**Determination of the biaxial strain in the (001) plane at which YAl2 (cubic Laves) attains a given volume per atom**

At what biaxial strain in the (001) plane does the volume per atom of YAl2 (cubic Laves) come to 20.249 Å³? A result within 0.020 Å³ is accepted, and each run is made with PET-OMAD-S in UPET 0.3.1. It is assumed that runs are possible at 0, +0.5, +1 and +1.5 % and at no other settings.

At 0 %, the calculation yields 19.770 Å³. The next setting is fixed by the observation that stretching a crystal usually gives it more volume. As the present value is too low, the run is made at +1 %. It gives 20.078 Å³. The linear estimate from the last two runs is about +1.56 %. Since +1.5 % is the nearest available setting, it is chosen, and it gives 20.237 Å³. This is within the tolerance, and the search is ended.

In the table that follows, the runs are reproduced in the sequence in which they were carried out.

```
strain (%)  volume per atom (Å³)
0                         19.770
1                         20.078
1.5                       20.237
```